We search 14 crystals that contain germanium for a maximum atomic spin moment of 3.3 μB, within 0.2 μB, and calculate the maximum atomic spin moment for one candidate at a time with PBE+U in VASP. Earlier calculations supply the volume per atom for all candidates, and I list them here.

| candidate | volume per atom (Å³) |
|---|---|
| Cr2GeO4 (I2_12_12_1) | 12.33 |
| CoCuGeO4 (Imma) | 10.69 |
| EuFe4Co5Ge4 (I4/mcm) | 13.74 |
| EuNi2GeSb (P4/nmm) | 19.01 |
| CaCrGeO5 (C2/c) | 12.16 |
| Eu2GeP2 (Ibam) | 25.72 |
| Li2MnGeO5 (P4/nmm) | 10.76 |
| GdZn2Ge (Pnma) | 19.84 |
| MnCdGeO5 (C2/c) | 11.97 |
| Eu5Ge2Bi2 (Cmce) | 33.55 |
| Rb2Fe2Ge2O7 (Cm) | 13.67 |
| CsMnGeO4 (Pna2_1) | 17.73 |
| Gd4Ir9Ge5 (R-3m) | 17.81 |
| Eu3GeO5 (R3m) | 16.99 |

Earlier results for crystals that contain germanium show that those with a larger volume per atom mostly have a larger maximum atomic spin moment. I use this to guide the choice. We start with Eu2GeP2, whose maximum atomic spin moment comes out at 6.8 μB. Since the last value is too high, the next candidate is EuFe4Co5Ge4, with a smaller volume per atom of 13.74 Å³. We obtain 6.7 μB. This is above the target, so we pick a crystal with a smaller volume per atom next: CoCuGeO4, with a volume per atom of 10.69 Å³. It gives 2.5 μB. A linear estimate from the last two results points to a volume per atom of about 11.27 Å³. Li2MnGeO5 comes closest among those left, with 10.76 Å³, and gives 3.0 μB. The value falls short of the target. We therefore try MnCdGeO5, which has a larger volume per atom of 11.97 Å³, and obtain 3.2 μB. That is close enough to 3.3 μB, and the search ends with this crystal.